Search among crystals that contain lithium for a given band gap

Target: a band gap of 3.08 eV, within 0.20 eV, among 12 crystals that contain lithium. Calculations run one candidate at a time, with HSEsol in VASP. The crystal structures had been relaxed with PBEsol before these calculations.

Known mean atomic mass of each candidate:

```
candidate	structure	mean atomic mass (u)
LiAuTe	P6_3/mmc	111
LiH	rock salt	4
LiCl	rock salt	21
LiAuS	P6_3/mmc	79
RbNaLi2O2	Pmn2_1	26
K2Li3TlI3Br3	Cm	77
Li3BiO4	Pmn2_1	37
Li6HS2I	C2	23
LiCdP	half-Heusler	50
Li2TiSiO5	P4/nmm	19
LiTaO3	Cmcm	47
Li2WSnTe6	R3	108
```

The choice follows earlier results for crystals that contain lithium: those with a higher mean atomic mass mostly have a smaller band gap.

First candidate: LiCl, with a band gap of 7.78 eV.

The value lies above the target. A higher mean atomic mass is called for, and LiAuS, at 79 u, gives 0.21 eV.

A linear estimate from the last two results points to a mean atomic mass near 57 u. The closest remaining candidate is LiCdP, at 50 u, which gives 1.44 eV.

To raise the result, the next crystal has a lower mean atomic mass: RbNaLi2O2, at 26 u. Its calculation gives 2.97 eV.

That matches the target of 3.08 eV within the tolerance. Search done after four runs.